The task for WSi2 (I4/mmm) is to find the thickness of a film with (110) faces that brings its work function to 4.336 eV, within 0.002 eV, using PBE calculations in Quantum ESPRESSO. Available settings for the runs: 4.6, 6.9, 9.1 and 11.4 Å, and no others.

First run at 11.4 Å: 4.303 eV. Since the opening run already used the extreme setting and fell short, the search can only move one way from here. Running 6.9 Å next: 4.337 eV. This meets the tolerance. Search finished.